## BeSe (zinc blende): adjusting share of Se replaced by I to reach a prescribed maximum gap near the Fermi level

The question addressed is which share of Se replaced by I brings the maximum gap near the Fermi level of BeSe (zinc blende) to 2.98 eV, within 0.07 eV. Answers are obtained from r2SCAN calculations carried out in the unnamed plane-wave code. Calculations are available only at the following settings: 0, 3.7, 6.25 and 12.5 %.

The first run, at 6.25 %, gives 2.76 eV.

As the result falls short of the target and its dependence on the setting is not yet known, a second point is taken at 3.7 %, which gives 3.11 eV. The search ends without a setting that satisfies the tolerance. Between the neighbouring settings 3.7 % and 6.25 % the result passes the target of 2.98 eV, but neither is close enough. The best available is 3.7 %, at 3.11 eV. Linear interpolation places the target at about 4.6 %.